## Setting the volume per atom of CoSi2 (fluorite) by biaxial strain in the (110) plane

Target: a volume per atom of 12.306 Å³ ± 0.020 Å³ for CoSi2 (fluorite). Setting varied: biaxial strain in the (110) plane. Method: LDA in SIESTA 5.4.2. Runs are available only at -1.6, -0.8, 0, +0.8 and +1.6 %.

A first calculation at -0.8 % yields 12.182 Å³. The last result is too low. Given that stretching a crystal usually gives it more volume, the search continues with +0.8 %. The result there is 12.404 Å³. A straight line through the last two runs reaches the target at about +0.09 %. The nearest available setting, 0 %, gives 12.295 Å³. The search is complete after three runs, since this value is within the tolerance.